The question is this. At which biaxial strain in the (001) plane does the density of Sr2NbRuO6 (C2/m) reach 5.87 g/cm³, within 0.01 g/cm³? We answer it with calculations using MACE-MPA-0 in MACE. The choice is restricted. Runs are possible at -1.6, -0.8, 0, +0.8 and +1.6 %, and not at values in between.

At 0 %, the starting point, the value comes out as 5.91 g/cm³.
Here the result is too high. Since stretching a crystal usually lowers its density, we can tell where to look rather than guess. The next run uses +0.8 %, and it yields 5.87 g/cm³.
We are now within the tolerance, and the search is complete.